This search seeks the strain along [0001] under uniaxial stress at which the uniaxial stress of YScAlN3 (P3m1) equals -8.0 GPa within 0.8 GPa, computed with LAK in VASP. The accessible settings are restricted to -2, -1, +1 and +2 %.

At +1 %, the result is 4.2 GPa.

With the value too high, the next step follows from physics: more stretching needs more tensile stress. Hence -1 %, giving -4.1 GPa.

A straight line through the last two runs reaches the target at about -1.9 %. The nearest available setting, -2 %, gives -8.2 GPa.

The result lies within tolerance, so the search stops after three runs.